Finding the strain along [0001] under uniaxial stress at which SiGeSn (P3m1) reaches a target mean nearest-neighbour distance

The aim is the strain along [0001] under uniaxial stress that brings the mean nearest-neighbour distance of SiGeSn (P3m1) to 2.5378 Å, within 0.0020 Å. Calculations with PBE in GPAW answer this. Calculations are available only at -2.4, -1.2, 0, +1.2 and +2.4 %.

At -1.2 %, the first run yields 2.5483 Å.

As stretching a crystal usually moves its atoms apart and the result so far is too high, the search moves to -2.4 %, giving 2.5382 Å. The target of 2.5378 Å is thus met within tolerance, after two runs.